Calculations with PBEsol in VASP were run one candidate at a time to find which of 8 crystals of three elements gives a density of 4.265 g/cm³ within 0.200 g/cm³.

The candidates and their known mean atomic mass were as follows.

\begin{tabular}{lr}
\hline
candidate & mean atomic mass (u) \\
\hline
CoNi8Ru3 (Pmmm) & 69.31 \\
ZrHfNb4 (F-43m) & 106.89 \\
MnAgBr2 (R3m) & 80.65 \\
CdCO3 (R-3c) & 34.48 \\
BaCo2P2 (I4/mmm) & 63.43 \\
Y4PS3 (Pm-3m) & 60.35 \\
ZrNb3O8 (Pmm2) & 41.49 \\
FeW2B2 (Immm) & 89.03 \\
\hline
\end{tabular}

Previous results for crystals of three elements had shown that a higher mean atomic mass was mostly accompanied by a higher density, and the next pick was based on this.

The initial candidate, FeW2B2, yielded a density of 14.588 g/cm³. Too high. The next candidate, ZrNb3O8, had a lower mean atomic mass (41.49 u) and gave 3.699 g/cm³. To bring the value up, a higher mean atomic mass was needed. Y4PS3, at 60.35 u, was calculated and returned 4.833 g/cm³. Result: no crystal found. The rule used for the search, together with the results obtained, indicated a mean atomic mass between 41.49 u and 60.35 u. None of the candidates not yet tried lay within those limits. The closest was ZrNb3O8, at 3.699 g/cm³. In total, three runs were made.